## Finding the share of Se replaced by S that gives WMoSe4 (single layer) the wanted lattice parameter a

To find out at which share of Se replaced by S the lattice parameter a of WMoSe4 (single layer) equals 3.27 Å within 0.01 Å, a series of Stillinger-Weber runs was made in LAMMPS 22 Jul 2025. We only have calculations at 0, 25, 50, 75 and 100 %, so those are the settings to choose from.

Starting at 0 %, we get 3.30 Å. An extreme setting was tried first. The value there is too high. Only one direction is left open. Setting 50 % is run next. It yields 3.22 Å.

A straight line through the last two runs reaches the target at about 19 %. The nearest available setting is 25 %, which gives 3.26 Å. That counts as a match for the target, and the search ends here after three runs.

Below is every run from this entry, sorted by when it was made.

| share replaced (%) | a (Å) |
|---|---|
| 0 | 3.30 |
| 50 | 3.22 |
| 25 | 3.26 |